Runs with r2SCAN in GPAW are used to locate the strain along [100] under uniaxial stress at which the band gap of Ge4TeSeS2 (Pm) equals 0.761 eV, within 0.008 eV. The crystal structures were relaxed beforehand with rev-vdW-DF2. Settings that can be run are limited to -2, -1, 0, +1 and +2 %.

At 0 % the first run gives 0.736 eV.

Result too low, direction unknown from one point. Run at -1 % gives 0.686 eV.

Wrong direction. Run at +2 %, on the other side, gives 0.798 eV.

A linear estimate gives about +1.0 %. Run at +1 %, nearest possible: 0.763 eV.

The target was 0.761 eV, and this result is within tolerance. Done.